The aim is to find the biaxial strain in the (100) plane at which the density of KAg2PS4 (I-42m) equals 3.720 g/cm³ to within 0.006 g/cm³. Calculations were performed with PET-MAD-S 1.6 in UPET. Within this data set, the setting takes the values 0, +1, +2 and +3 % only.

Starting at 0 %, the calculation gives 3.794 g/cm³. The value obtained so far is too high, and stretching a crystal usually lowers its density. The search therefore moved to +1 %, where the result is 3.757 g/cm³.

The last two results, connected by a straight line, meet the target at about +2.0 %. At +2 %, the closest available setting, the result is 3.720 g/cm³. This value lies within the tolerance of the target, and the search stops here.

The runs are collected below in the order in which they were made.

```
strain (%),density (g/cm³)
0,3.794
1,3.757
2,3.720
```